In this example we search 10 crystals of 5 elements for one with a band gap of 3.563 eV, within 0.100 eV. Each candidate's band gap is calculated in turn with PBEsol in Quantum ESPRESSO. A separate method, PBE, was used to relax the crystal structures before these calculations were run.

The mean atomic mass is already known for all the candidates. It is listed below.

```
candidate,structure,mean atomic mass (u)
Ba3Sr3Pb2SO,I-42m,113.73
K2ZrAlBO6,R3m,27.56
NaLiTaNbO6,C2,39.98
YScAlInO6,R3,37.17
Y3AlGa3InN8,Pm,45.61
MgZn4CdSe2S4,C222,57.03
Sn2Pb2TeSeS2,Pmm2,115.31
ZnBe2Cd3Se5S,P3m1,70.63
BaSrMnSnO6,P3m1,49.46
Zn3Pb3TeSe3S2,P31m,103.86
```

We can use earlier results for crystals of 5 elements here: those with a higher mean atomic mass mostly have a smaller band gap, so this guides the choice. The first candidate is Y3AlGa3InN8. Its band gap comes out as 1.004 eV. Too low. Following the rule of thumb, we move to a lower mean atomic mass and try YScAlInO6 (37.17 u), which gives 3.583 eV. This is within the tolerance, so this crystal is the one we were looking for.